This search looked among 12 crystals that contain lead for one with a transverse speed of sound of 3.09 km/s, within 0.07 km/s. Candidates were calculated one after another using SCAN in VASP. The volume per atom of each candidate was known from earlier calculations and is listed below.

```
candidate	structure	volume per atom (Å³)
Ba2TiPbO6	Fm-3m	14.282
PbZrO3	cubic perovskite	14.340
Y3PbC	Pm-3m	23.531
Ba2ZrPbO6	P4/mmm	15.235
La3PbC	Pm-3m	28.435
Pb2SeS	P4/mmm	27.694
PbTe	rock salt	34.323
PbSe	rock salt	29.073
CsPbCl3	cubic perovskite	35.769
SnPb3Te3Se	P4/mmm	32.372
PbTiO3	cubic perovskite	12.169
ZrAl2PbO6	P4/mmm	10.069
```

Earlier results for crystals that contain lead showed that those with a larger volume per atom mostly had a lower transverse speed of sound. This guided the choice of candidates. The search started from Pb2SeS, which gave 1.99 km/s. Since the value was too low, PbZrO3 was calculated next, as its volume per atom of 14.340 Å³ was smaller. The result was 3.26 km/s. The straight line through the two latest results met the target at a volume per atom of about 16.128 Å³, and Ba2ZrPbO6, at 15.235 Å³, was the nearest candidate left. It gave 3.44 km/s. The result for Ba2ZrPbO6 moved away from the target, against the rule of thumb, so the volume per atom was not all that mattered. The search continued. To bring the value down, a larger volume per atom was needed. Y3PbC, with a volume per atom of 23.531 Å³, came next and gave 3.04 km/s. With this, the crystal matching 3.09 km/s had been found, after four runs.